This section looks among 11 crystals of space group P-3m1 for one whose transverse speed of sound lies within 0.100 km/s of 2.221 km/s. Each candidate was calculated in turn with PBEsol in SIESTA.

For all candidates the mean atomic mass is known beforehand, as shown here.

| candidate | mean atomic mass (u) |
|---|---|
| BaCd2P2 | 84.82 |
| Y2O3 | 45.16 |
| SnP | 74.84 |
| Y2Se3 | 82.95 |
| KAu3Se2 | 131.32 |
| BaCd2As2 | 102.40 |
| Sc2InN3 | 41.13 |
| BaHg2P2 | 120.09 |
| TiMoN2 | 42.96 |
| Hg2SnS3 | 102.68 |
| Y2S3 | 54.80 |

Among crystals of space group P-3m1, a higher mean atomic mass has mostly gone with a lower transverse speed of sound in earlier results. This guided the choice of candidates.

A first calculation for SnP gave 1.965 km/s. With the result too low, a lower mean atomic mass was called for, and Y2O3 (45.16 u) came next, giving 3.020 km/s. With the result too high, a higher mean atomic mass was called for, and Y2S3 (54.80 u) came next, giving 2.201 km/s. That places the crystal within the tolerance, and the search among the candidates ended there.